We want the isotopically pure lattice thermal conductivity at 300 K of MgO (rock salt) at 48 W/(m K), within 1 W/(m K). Calculations with PET-OMAD-S in UPET tell us which biaxial strain in the (111) plane achieves this. We treat the settings as a discrete list: -1, 0, +1 and +2 %. A run at any value outside this list is not possible.

We start with 0 % and obtain 57 W/(m K). The result is above the target. To find the direction, we run at +2 % as well, and obtain 40 W/(m K).

If we draw a straight line through the last two results, it hits the target near +1.1 %. At +1 %, the nearest setting, we obtain 48 W/(m K). With this value inside the tolerance, the search is complete after three runs.